**Search among crystals of three elements for a given density**

Question: which of 16 crystals of three elements has a density of 8.59 g/cm³, within 0.30 g/cm³? The density is calculated with EAM in LAMMPS, one candidate at a time. Each candidate is listed with its mean atomic mass, which is already known.

```
candidate         mean atomic mass (u)
CoCuAg2 (R3m)                     84.6
CoCu2Ag3 (P4mm)                   84.9
CoNi2Pt2 (R3m)                   113.3
TiFe2Mo (P4/mmm)                  63.9
NiCu2Ag (P4mm)                    73.4
FeCoPt (P3m1)                    103.3
Co3NiCu2 (Cm)                     60.4
TaW2Mo3 (Cmm2)                   139.4
Fe3Co3Ni2 (P2/m)                  57.7
FeCoPd2 (Pmmm)                    81.9
Fe3Ni8Pt (C2/m)                   69.3
CoNiPt2 (Pmm2)                   126.9
Fe2CoPd (P4/mmm)                  69.3
TaW14Mo (I-42m)                  178.2
Co2Ni3Cu2 (R3m)                   60.1
FeCoPt2 (Pmmm)                   126.2
```

For crystals of three elements, earlier results indicate that the density is mostly higher when the mean atomic mass is higher. This is used to select candidates.

The first candidate is Co2Ni3Cu2. Its density comes out as 8.90 g/cm³.

Since the result exceeds the target, the search turns to Fe3Co3Ni2, whose mean atomic mass is lower, at 57.7 u. Its result is 8.51 g/cm³.

This crystal satisfies the tolerance for the target value 8.59 g/cm³, which ends the search after two runs.